**MgZn3O4 (P3m1): finding the biaxial strain in the (0001) plane that gives a wanted volume per atom**

The aim here is to find the biaxial strain in the (0001) plane at which MgZn3O4 (P3m1) has a volume per atom of 11.78 Å³, to within 0.01 Å³. The runs were done with rigid-ion Morse in LAMMPS 22 Jul 2025. Bear in mind that we can only look at -1.6, -0.8, 0, +0.8 and +1.6 %, since those are the settings for which runs can be done here.

At -0.8 %, the starting point, the result is 11.67 Å³.

The value so far is too low. Since stretching a crystal usually gives it more volume, the next setting to try is 0 %, which gives 11.73 Å³.

A straight line through the last two runs reaches the target at about +0.67 %. The nearest available setting is +0.8 %, which gives 11.78 Å³.

This is within the tolerance of the target, so the search stops here after three runs.

For reference, here are the runs from this entry in the order in which they were done.

| strain (%) | volume per atom (Å³) |
|---|---|
| -0.8 | 11.67 |
| 0 | 11.73 |
| 0.8 | 11.78 |